## Finding the biaxial strain in the (10-10) plane that gives Si2GeSn (R3m) its desired in-plane stress

The aim here is to find the biaxial strain in the (10-10) plane at which Si2GeSn (R3m) attains an in-plane stress of 2.0 GPa, to within 0.4 GPa. The answer comes from calculations with PBE, run in GPAW 26.7.0. Within this study, a crystal can be computed at -3, -1.5, +1.5 and +3 % only.

The search begins at -1.5 %, where the result is -2.1 GPa. It is well established that more stretching needs more tensile stress. As the current result was too low, the setting +1.5 % was the sensible next choice, and it returned 1.9 GPa. This meets the target within the tolerance, and two runs were needed in all.